Finding the biaxial strain in the (11-20) plane that gives Zn2TeSe (P3m1) its target mean nearest-neighbour distance

The question for Zn2TeSe (P3m1) is at which biaxial strain in the (11-20) plane its mean nearest-neighbour distance reaches 2.5147 Å, within 0.0010 Å. We are answering it with PBE+D3 calculations in SIESTA 5.4.2. Runs are only possible at -1.5, -1, -0.5 and 0 %.

First up is the run at -1.5 %, which gives 2.5124 Å. Our current value is too low, and stretching a crystal usually moves its atoms apart. That tells us which side to search, so the next setting was -0.5 %, giving 2.5232 Å. Since the target falls between what we got at -1.5 % and at -0.5 %, the next run is at -1 %, between the two. The result is 2.5182 Å. The search ends without a match. The target of 2.5147 Å falls between the results for -1.5 % and -1 %, two neighbouring settings, yet both miss the tolerance. -1.5 % comes closest at 2.5124 Å, and interpolating linearly puts the target at roughly -1.30 %.